# Selecting among crystals that contain silver by minimum direct gap

The task is to find which of 11 crystals that contain silver has a minimum direct gap of 1.22 eV, within 0.05 eV. The minimum direct gap is calculated for one candidate at a time with optB88-vdW in VASP.

Values of the volume per atom, known from earlier calculations, are available for every candidate:

| candidate | volume per atom (Å³) |
|---|---|
| InAgBrCl (Amm2) | 27.6 |
| LiNb2AgO6 (R3) | 11.9 |
| GaAgO2 (R-3m) | 12.3 |
| AgNO2 (Imm2) | 13.4 |
| ScAgF4 (R-3m) | 13.3 |
| LaAgO2 (R-3m) | 19.5 |
| BeAg2SnS4 (I-4) | 21.5 |
| Ag2S (Pn-3m) | 26.5 |
| AgI (P4/nmm) | 31.7 |
| LuAgF4 (R-3m) | 14.2 |
| AlAgSeS (I2_12_12_1) | 23.1 |

In crystals that contain silver, the minimum direct gap is mostly smaller when the volume per atom is larger, as earlier results show. The search uses this trend to pick candidates. Calculation of Ag2S comes first and gives 1.57 eV. Since the value is above the target, a crystal with a larger volume per atom is chosen next. This is AgI, at 31.7 Å³, and it gives 1.22 eV. That is within the tolerance, which ends the search with this crystal.